SrRuO3 (cubic perovskite): finding the pressure that gives the wanted mean nearest-neighbour distance

Here we look for a pressure that brings the mean nearest-neighbour distance of SrRuO3 (cubic perovskite) to 2.122 Å. The tolerance is 0.002 Å. The runs use PET-OMat-S in UPET. Only a fixed set of settings can be run: 0, 3, 6 and 12 GPa.

First run: at 0 GPa, we get 2.149 Å. With the value too high, we look to what we know: pressure usually brings the atoms closer together. This points to 6 GPa, which gives 2.123 Å. This is close enough to the target of 2.122 Å, and we stop after two runs.